Task: find the strain along [0001] under uniaxial stress at which CuScO2 (R-3m) has a volume per atom of 12.554 Å³, within 0.006 Å³. The runs use PET-OMAD-S in UPET. The choice of setting is limited to -1.2, 0, +1.2 and +2.4 %.

We begin at +1.2 % and get 12.590 Å³. So far the value is too high. Since stretching a crystal usually gives it more volume, we move to -1.2 %. The result is 12.512 Å³. A linear estimate from the last two runs gives about +0.1 %. The closest setting we can use is 0 %. The result is 12.551 Å³. The search ends here. At 0 %, the value is 12.551 Å³, within the tolerance.